The aim is to find, among 9 crystals of space group Fmmm that contain cobalt, one with a maximum atomic spin moment of 1.632 μB ± 0.040 μB. Candidates are calculated one by one with PBEsol in Quantum ESPRESSO. The table below lists the mean nearest-neighbour distance of each candidate from earlier calculations.

```
candidate  mean nearest-neighbour distance (Å)
Fe4Co                                    2.419
MnFe2Co2                                 2.415
Fe2Co                                    2.416
V2FeCo5N2                                1.990
Fe3Co2                                   2.415
CoNiB                                    2.098
FeCoB                                    2.108
Mn2Co                                    2.370
CoRu2                                    2.515
```

Earlier data on crystals of space group Fmmm that contain cobalt show a trend. A larger mean nearest-neighbour distance mostly comes with a larger maximum atomic spin moment.

A first calculation on CoNiB gives 0.679 μB. To bring the value up, a crystal with a larger mean nearest-neighbour distance is chosen. This is Mn2Co (2.370 Å), which gives 1.643 μB. This is the crystal sought. The search ends after two runs.